Among 12 crystals that contain cobalt, which one has a density of 8.630 g/cm³, within 0.200 g/cm³? Calculations with PBEsol in the unnamed plane-wave code check one candidate at a time.

The table below gives the known mean atomic mass of each candidate.

| candidate | structure | mean atomic mass (u) |
|---|---|---|
| CoW3 | Fm-3m | 153 |
| BeCo | CsCl type | 34 |
| YCo2 | cubic Laves | 69 |
| Co3Sn2 | P-6m2 | 83 |
| CoTe2 | Pnnm | 105 |
| Co2P | P-62m | 50 |
| CoBi3 | Pnma | 171 |
| CoP | Pnma | 45 |
| CoSi2 | fluorite | 38 |
| CoGe2 | Cmce | 68 |
| SrCo3 | Cu3Au type | 66 |
| CoO | wurtzite | 37 |

Earlier results for crystals that contain cobalt help here. In these, the density is mostly higher when the mean atomic mass is higher.

The first candidate is SrCo3. Its density comes out as 7.344 g/cm³. That is too low. So a crystal with a higher mean atomic mass is next: Co3Sn2, with 83 u. It gives 9.062 g/cm³. From the last two results, a straight line points to a mean atomic mass near 79 u. YCo2 is nearest among the rest, at 69 u. It gives 7.834 g/cm³. Answer: none. After three runs, the wanted mean atomic mass should fall between 69 u and 83 u. None of the remaining candidates has a mean atomic mass in that interval. The nearest result was Co3Sn2's, at 9.062 g/cm³.